The task is to find, among 12 crystals of four elements, a crystal with an effective hole mass of 0.30 mₑ, within 0.04 mₑ. Each candidate is calculated in turn with LDA in GPAW.

From earlier calculations we already know the band gap of each candidate:

| candidate | structure | band gap (eV) |
|---|---|---|
| ZnCd3Te2Se2 | Cmm2 | 0.420 |
| Mg2SiSnN4 | I-4 | 2.331 |
| W3MoSe7S | P3m1 | 0.715 |
| BaMg2BiAs | C2/m | 0.603 |
| AlCdPS | R3m | 1.781 |
| Al4SbAs2P | P-42m | 0.555 |
| Al4Bi2SbAs | P-42m | 0.405 |
| Zr3HfPb4S12 | Pm | 0.909 |
| Al2In2As3P | Pm | 0.710 |
| AlGa2P2N | I-4m2 | 0.630 |
| ZrGe2SnO6 | P4/mmm | 1.437 |
| ZnCdHgS3 | Imm2 | 0.566 |

In earlier results for crystals of four elements, band gap and effective hole mass mostly rise together: a larger band gap tends to mean a larger effective hole mass.

The first candidate is ZrGe2SnO6, with an effective hole mass of 1.52 mₑ.

Since the result is above the target, we pick a crystal with a smaller band gap, namely Al4Bi2SbAs (0.405 eV). It gives 0.09 mₑ.

The last two results, joined by a straight line, call for a band gap of about 0.557 eV. We take Al4SbAs2P, the nearest remaining match at 0.555 eV, and get 0.25 mₑ.

Linear estimate from the last two results: a band gap of about 0.602 eV. The nearest remaining candidate is BaMg2BiAs, with 0.603 eV, and it gives 0.17 mₑ.

The result for BaMg2BiAs moved away from the target, against the rule of thumb, so the band gap is not all that counts. The search goes on. With the result below the target, the next choice is W3MoSe7S, which has a larger band gap of 0.715 eV. Its result is 0.98 mₑ.

With the result above the target, the next choice is AlGa2P2N, which has a smaller band gap of 0.630 eV. Its result is 0.26 mₑ.

That meets the target of 0.30 mₑ, and this crystal is the one we were after.